# Finding the share of In replaced by Ga that gives In2AsN (Pmn2_1) a prescribed mean nearest-neighbour distance

The question to be answered is at which share of In replaced by Ga the mean nearest-neighbour distance of In2AsN (Pmn2_1) reaches 2.18 Å, within 0.01 Å. It is answered by calculations with SevenNet-l3i5 in SevenNet 0.13.0. It is assumed that runs are possible at 0, 25, 50, 75 and 100 % and at no other settings.

A starting value of 2.12 Å is obtained at 75 %.

This is too low, and from a single run the direction of the next step cannot be known. A second run is therefore made at 25 %, giving 2.24 Å.

A straight line through the last two runs reaches the target at about 50 %. The nearest available setting is 50 %, which gives 2.18 Å.

The required value, 2.18 Å, is reproduced within the tolerance, and the search is concluded.